Step by step: setting the lattice parameter a of LuAuSn (P6_3mc) with the pressure

For LuAuSn (P6_3mc), we want to find the pressure at which the lattice parameter a comes to 4.5966 Å, within 0.0030 Å. We answer this with calculations using WC in SIESTA. It helps to know from the start that runs are possible only at 0, 1.5, 3, 4.5 and 6 GPa and at no setting in between.

We begin at 0 GPa. This first run gives 4.6141 Å. At this point the result is too high. Here a basic fact helps us: pressure usually shortens the lattice parameters. Following it, we choose 3 GPa for the next run and obtain 4.5820 Å.

A linear estimate from the last two runs puts the target at about 1.6 GPa. The nearest setting we can use is 1.5 GPa, which gives 4.5981 Å. This is close enough to the target of 4.5966 Å, so the search ends after three runs.